## Setting the mean nearest-neighbour distance of Fe7Pd6Pt (P4/mmm) by variation of biaxial strain in the (001) plane

For Fe7Pd6Pt (P4/mmm), the biaxial strain in the (001) plane was sought at which the mean nearest-neighbour distance equalled 2.6460 Å to within 0.0009 Å. The mean nearest-neighbour distance was calculated with EAM using LAMMPS 22 Jul 2025. No settings other than -0.75, 0, +0.75 and +1.5 % could be used for the runs.

The initial setting was 0 %, for which 2.6408 Å was obtained. This was lower than the target. A single result did not show in which direction to move, so the calculation was repeated at +1.5 %, which gave 2.6276 Å.

The last two results, joined by a straight line, pointed to roughly −0.59 %. Since −0.75 % was the nearest available setting, the run was made there, giving 2.6460 Å. This met the target of 2.6460 Å within the tolerance, and no further runs were made.